Biaxial strain in the (11-20) plane as a route to a target strain normal to the plane in HgTe (wurtzite)

For HgTe (wurtzite), the aim is a strain normal to the plane of 1.609 %, within 0.200 %, and the biaxial strain in the (11-20) plane needed for it is sought through calculations with Stillinger-Weber in LAMMPS. Runs could be performed at -1.5, -0.75, +0.75 and +1.5 % and at no other settings.

A first calculation at +0.75 % gives -0.764 %. Here the value was too low, and a crystal that is stretched in a plane usually gets thinner across it. The next setting chosen on that basis was -0.75 %, giving 0.782 %. By a linear estimate from the last two runs, the target lies at about -1.55 %. At -1.5 %, the nearest setting available, the value is 1.575 %. The result falls within the tolerance, which concluded the search.